**Locating a crystal of specified band gap among crystals that contain silicon**

The 11 crystals that contain silicon considered here are calculated one at a time with TASK in GPAW 26.7.0, until one gives a band gap of 1.0 eV within 0.2 eV. Structural relaxation had been carried out earlier with PBE. The mean atomic mass of each candidate is already known and is listed below.

```
candidate            mean atomic mass (u)
SiO2 (I4_1/amd)                      20.0
Zr2TiSiO8 (I-4m2)                    32.2
Ti4Ni3PtSi4 (P-43m)                  56.2
Si5Ge (P3m1)                         35.5
Si3Ge4Pb (Amm2)                      72.7
Zn2SiGeP4 (I-4)                      44.4
CoSi (P2_13)                         43.5
SrSc2Si2 (P4mm)                      46.7
SrY2Si2 (P4mm)                       64.3
Si3GeC4 (P3m1)                       25.6
Zr2HfSiO8 (I-4m2)                    43.1
```

Among crystals that contain silicon, a higher mean atomic mass has mostly gone with a smaller band gap in earlier results, and the choice is guided by this. The first calculation, for Ti4Ni3PtSi4, yields 0.6 eV. The result falls short of the target. The next candidate is therefore SrSc2Si2, whose mean atomic mass is lower at 46.7 u, and it yields 0.9 eV. With the target of 1.0 eV met within the tolerance, the search ends here, after two runs, with this crystal.